Among 9 crystals of space group P4/mmm that contain fluorine, one with a maximum zone-centre phonon frequency without LO shift of 137.5 cm⁻¹ within 10.0 cm⁻¹ is sought. Candidates are calculated one after the other with PBE using Quantum ESPRESSO.

Earlier calculations provide the volume per atom for every candidate. These values are collected below.

```
candidate	volume per atom (Å³)
CsRbF2	26.24
CdPbF4	15.72
ScHF2	16.07
Li2ClF	13.25
SrCaF4	15.33
BaSrF4	18.62
CsPbIF2	33.55
CsAgF2	22.38
CaPbF4	15.90
```

As earlier results for crystals of space group P4/mmm that contain fluorine show, those with a larger volume per atom mostly have a lower maximum zone-centre phonon frequency without LO shift, and this relationship informs the order in which candidates are examined.

1. For BaSrF4, the first crystal considered, the maximum zone-centre phonon frequency without LO shift comes out as 325.6 cm⁻¹.
2. Since the result exceeds the target, the next candidate is chosen with a larger volume per atom. This is CsAgF2, with a volume per atom of 22.38 Å³, and its calculation yields 256.2 cm⁻¹.
3. To lower the result, a candidate with a larger volume per atom is selected, namely CsRbF2 (26.24 Å³). It yields 157.2 cm⁻¹.
4. This value is too high, so a crystal with a larger volume per atom is considered next: CsPbIF2, whose volume per atom is 33.55 Å³. It gives 109.0 cm⁻¹.

The search ends here without success. On the basis of the results so far and the rule that directed the search, the wanted crystal would have a volume per atom between 26.24 Å³ and 33.55 Å³. Among the candidates not yet tried, none lies in this interval. The closest value reached was CsRbF2's, 157.2 cm⁻¹.